Using VASP 6.6.1 with PBE, we search for the strain along [11-20] under uniaxial stress at which the volume per atom of Zn2SeS (P3m1) equals 21.94 Å³, allowing 0.02 Å³. Runs can be performed at -1, 0, +1 and +2 %, but not at any intermediate setting.

A first run at 0 % gives 21.88 Å³. The value we have is too low, and stretching a crystal usually gives it more volume. This places the next run at +1 %, which returns 21.98 Å³. The target of 21.94 Å³ lies between the results for 0 % and +1 %, which are neighbouring settings, but neither is within the tolerance. The closest is +1 %, with 21.98 Å³. A straight line between the two results reaches the target at about +0.6 %.